Looking for a crystal with a chosen density among crystals that contain aluminium

Among 13 crystals that contain aluminium, I searched for the one whose density is 3.560 g/cm³, with a tolerance of 0.200 g/cm³. I calculated the density for each candidate in turn using PBEsol in VASP 6.6.1.

Since the mean atomic mass was already available for all candidates, I collected it in this table.

| candidate | structure | mean atomic mass (u) |
|---|---|---|
| AlSbO4 | P6_3mc | 35.5 |
| AlGa3In4As4P4 | P1 | 69.9 |
| Al8CuIr2Ru | Cmmm | 63.7 |
| Al5Mo | R32 | 38.5 |
| Al5Ni4Cu | P-6m2 | 43.3 |
| Al6Fe | Cmcm | 31.1 |
| La4AlGa3O12 | R-3 | 49.2 |
| Al4CoPtRu2 | Cmmm | 70.5 |
| AlInBi2 | R3m | 139.9 |
| YAlGa2N4 | R3m | 38.9 |
| AlBN2 | R3m | 16.5 |
| ZnAl2Se4 | spinel | 62.2 |
| AlGaIn2O4 | P-31m | 48.8 |

Since earlier results for crystals that contain aluminium show that a higher mean atomic mass mostly means a higher density, I used the mean atomic mass to decide where to look next. For Al5Mo, the first candidate, I got a density of 4.210 g/cm³. To bring the result down, I went to Al6Fe, which has a lower mean atomic mass (31.1 u). Its result was 3.501 g/cm³. So this is the crystal I was searching for, and I stopped at this point.